Which of these 11 crystals of space group Cmmm has a maximum zone-centre phonon frequency without LO shift of 600 cm⁻¹, within 20 cm⁻¹? We calculate the maximum zone-centre phonon frequency without LO shift one candidate at a time with MACE-MPA-0 in MACE. Here is the mean nearest-neighbour distance of every candidate, as found in earlier calculations.

\begin{tabular}{lr}
\hline
candidate & mean nearest-neighbour distance (Å) \\
\hline
MgNiF4 & 2.0143 \\
NbMnO4 & 1.9884 \\
Al2CoCuRu2 & 2.5340 \\
TiNbO4 & 2.0078 \\
Zr2Sn3O10 & 2.1021 \\
Ta2AlGa & 2.8133 \\
HfTiS2O2 & 2.1893 \\
Zr2TiSiO8 & 1.9005 \\
Ni5Si3 & 2.3567 \\
Mg3GeO4 & 2.1589 \\
VBiSe2O2 & 2.2768 \\
\hline
\end{tabular}

For crystals of space group Cmmm, past results suggest that a lower maximum zone-centre phonon frequency without LO shift usually comes with a larger mean nearest-neighbour distance. We pick candidates with that in mind. Our first calculation, for Ta2AlGa, gives 259 cm⁻¹. That is too low, so we moved to a crystal with a smaller mean nearest-neighbour distance: VBiSe2O2, at 2.2768 Å. It gives 604 cm⁻¹. The search ends with VBiSe2O2, whose result of 604 cm⁻¹ meets the target. In all, it needed two runs.